What share of C replaced by N brings the lattice parameter a of NbC (rock salt) to 4.4986 Å, within 0.0020 Å? This was settled by calculations with PET-OMat-S, using UPET 0.3.1. The settings at which runs are possible are limited to 0, 6.25, 12.5 and 25 %.

A first run was made at 6.25 % and gave 4.5043 Å. Too high a value was obtained, and one run does not show which way to go. A second run at 12.5 % gave 4.5028 Å. By a linear estimate through the last two runs, about 30.0 % would be needed. At 25 %, the nearest setting available, 4.4935 Å was obtained. No setting was found that meets the tolerance. The target of 4.4986 Å lies between the results for the neighbouring settings 12.5 % and 25 %, but neither is close enough. The closest is 12.5 %, with 4.5028 Å. A straight line between the two results reaches the target at about 18.1 %.